The aim is to find, among 11 crystals of space group P-4m2, one with a band gap of 1.41 eV, within 0.06 eV. Candidates are calculated one by one with LDA in CP2K.

For each candidate, the formation energy from earlier calculations is as follows:

| candidate | formation energy (eV/atom) |
|---|---|
| NaYCdN2 | −0.52 |
| CdZnS2 | −0.79 |
| Zn6Te5Se | −0.46 |
| AlInSb2N4 | 0.09 |
| Mg4Te3Se | −0.90 |
| In2AsP | −0.21 |
| Cd2TeSe | −0.44 |
| GePbC2 | 0.97 |
| CsKMgSe2 | −0.83 |
| Cd3HgS4 | −0.57 |
| GaInSb2 | −0.11 |

The choice draws on earlier results for crystals of space group P-4m2: there, a higher formation energy usually comes with a smaller band gap.

1. Candidate one is CdZnS2, at 1.26 eV.
2. This is too low, so the next candidate has a lower formation energy: Mg4Te3Se, at −0.90 eV/atom. It gives 2.01 eV.
3. Too high, so the search moves to a higher formation energy and takes CsKMgSe2 (−0.83 eV/atom), which yields 1.42 eV.

The search ends here. This crystal meets the target of 1.41 eV.